Which biaxial strain in the (001) plane gives Sc3AlInN5 (Imm2) a strain normal to the plane of 0.83 %, within 0.08 %, is the question here, and calculations with PBE in VASP 6.6.1 settle it. Only the settings -1.5, -0.75, +0.75 and +1.5 % enter the calculations, so the answer must come from among them.

We begin at -0.75 % and obtain 0.39 %. The search now has a value that is too low. Because a crystal that is stretched in a plane usually gets thinner across it, it turns to -1.5 %, and this run produces 0.81 %. The value now falls within the tolerance, which ends the search after two runs.